For Si4Ge7Sn3 (R3m), which biaxial strain in the (0001) plane gives a volume per atom of 24.486 Å³, within 0.060 Å³? We answer this with calculations in UPET, using PET-MAD-S 1.6. A run may be requested at -1.6, -0.8, 0, +0.8 and +1.6 %, but not at any other setting.

At -1.6 %, the starting point, the result is 23.888 Å³. The current value is too low. It is known that stretching a crystal usually gives it more volume, so the appropriate next step is 0 %, for which the value is 24.461 Å³. This is within the tolerance of the target, and the search is complete.